The task: find the biaxial strain in the (010) plane that gives Si2GeO6 (C222) a strain normal to the plane of −0.943 %, within 0.200 %. We use PBEsol in VASP. The available runs use -1.6, -0.8, +0.8 and +1.6 %, and nothing lies in between.

The search begins at +1.6 %, which gives −1.985 %. So far the value is too low. We know that a crystal that is stretched in a plane usually gets thinner across it. This points to +0.8 % as the next setting, and it yields −0.985 %. This lies within the tolerance, so the search stops after two runs.